Finding the pressure that gives TiNiSi2Ge2 (C2) the wanted volume per atom

Our question is this: which pressure brings the volume per atom of TiNiSi2Ge2 (C2) to 14.6 Å³, to within 0.1 Å³? To find out, we run calculations with PET-OMat-S in UPET 0.3.1. One practical point before we go on: calculations can be done only at 0, 5, 10 and 20 GPa.

Our first run is at 20 GPa. It gives 12.8 Å³. The current result is too low. We can use what we know, namely that pressure lowers the volume per atom, to pick 5 GPa as the next setting. It gives 14.0 Å³. A straight line through the last two runs reaches the target at about -2.5 GPa. The nearest setting available is 0 GPa, and it gives 14.6 Å³. Good, that lies within the tolerance of the target value. The search ends here.